Which of 10 crystals that contain vanadium has a formation energy of -0.2980 eV/atom, within 0.0500 eV/atom? We calculate the formation energy with LDA in GPAW 26.7.0, one candidate at a time.

Earlier calculations give the volume per atom of each candidate, listed in the table below.

```json
[
  {"candidate": "VRuN (P4/nmm)", "volume per atom (Å³)": 10.040},
  {"candidate": "VGaAg2Te4 (I-4)", "volume per atom (Å³)": 28.375},
  {"candidate": "VPd (P4/mmm)", "volume per atom (Å³)": 13.279},
  {"candidate": "TaVN2 (P4/mmm)", "volume per atom (Å³)": 9.386},
  {"candidate": "NbVC (P2/m)", "volume per atom (Å³)": 11.918},
  {"candidate": "VPt2 (Immm)", "volume per atom (Å³)": 13.854},
  {"candidate": "HfTi2VO8 (P2)", "volume per atom (Å³)": 11.507},
  {"candidate": "V2CO (R-3m)", "volume per atom (Å³)": 8.765},
  {"candidate": "TiVCN (P4/mmm)", "volume per atom (Å³)": 8.912},
  {"candidate": "VCoSe4 (Cmmm)", "volume per atom (Å³)": 18.094}
]
```

To choose the next candidate, we use a trend seen in earlier results for crystals that contain vanadium: those with a larger volume per atom mostly have a higher formation energy.

Starting with VPt2, we get a formation energy of -0.5666 eV/atom. Too low. Next is VCoSe4, whose volume per atom is larger, at 18.094 Å³. Its result is -0.3780 eV/atom. The result is below the target. We therefore pick a crystal with a larger volume per atom, VGaAg2Te4 (28.375 Å³), and get -0.0654 eV/atom. The search ends here without a hit. The rule that guided it, combined with what we computed, points to a volume per atom somewhere from 18.094 Å³ to 28.375 Å³. There is no untried candidate in that interval, so we stop. For the record, the closest result was the one for VCoSe4, at -0.3780 eV/atom.